Among 9 crystals with the fluorite structure, one with a minimum optical phonon frequency of 1179.61 cm⁻¹, within 7.00 cm⁻¹, is sought. Calculations use LDA in CP2K, for one candidate at a time. The following table lists the mean nearest-neighbour distance of the candidates. All values come from earlier calculations.

```
candidate  mean nearest-neighbour distance (Å)
ZrO2                                      2.18
CuN2                                      2.04
GePb2                                     3.02
TiH2                                      1.88
LaN2                                      2.49
NiGe2                                     2.43
CoGe2                                     2.40
CoSi2                                     2.28
NiSi2                                     2.31
```

Among crystals with the fluorite structure, earlier results link a larger mean nearest-neighbour distance to a lower minimum optical phonon frequency in most cases. This guides the search.

We start with NiSi2. The calculated minimum optical phonon frequency is 314.76 cm⁻¹. This lies below the target. We therefore try TiH2, whose mean nearest-neighbour distance is smaller, at 1.88 Å. Its result is 1184.22 cm⁻¹. The crystal matches the target within the tolerance. The search ends.